I looked for a crystal among 12 crystals that contain carbon whose band gap is 3.52 eV, allowing 0.10 eV either way, using rVV10 in the unnamed code on one candidate at a time. The mean nearest-neighbour distance of each candidate is known from earlier calculations:

```
candidate,mean nearest-neighbour distance (Å)
H2C4NO (P2_1/c),1.23
CI4 (C2/c),2.21
Si2Te5SeC (P3m1),2.76
PbH9C3I (P2_1/m),1.32
HfC (P3m1),2.07
Te2C (Pbcn),1.93
H4CSN2 (P-42_1m),1.15
H13C16NO2 (P-1),1.18
C4S3F4 (P-1),1.51
Sc2CCl2 (P-3m1),2.45
Ge2C3 (R3m),1.80
TiSi3SnC3 (P3m1),2.04
```

The choice is guided by earlier results for crystals that contain carbon, where a larger mean nearest-neighbour distance has mostly come with a smaller band gap.

1. I start with Te2C, which gives 0.55 eV.
2. To bring the value up I go to a smaller mean nearest-neighbour distance: H4CSN2 at 1.15 Å gives 3.47 eV.

I stopped here, since this crystal fits the target of 3.52 eV.